At which biaxial strain in the (001) plane does the in-plane stress of GeO2 (P4_2/mnm) reach 4.31 GPa, within 0.50 GPa? I answer this with PET-OMat-S calculations in UPET 0.3.1. The settings I can compute are limited to -1.6, -0.8, +0.8 and +1.6 %.

Run one, at −1.6 %: −5.48 GPa. So far the result is too low. Because more stretching needs more tensile stress, the next run used −0.8 %. It gives −2.59 GPa. From a straight line through the last two points, the target lies at roughly +1.11 %. I use +0.8 % and get 2.29 GPa. The linear estimate from the last two runs is about +1.46 %. I run the closest setting, +1.6 %, and get 4.25 GPa. This result lies within the tolerance of the target, and I stop after four runs.

The table below lists every run described above, in the order I made them.

```
strain (%)  in-plane stress (GPa)
−1.6                        −5.48
−0.8                        −2.59
0.8                          2.29
1.6                          4.25
```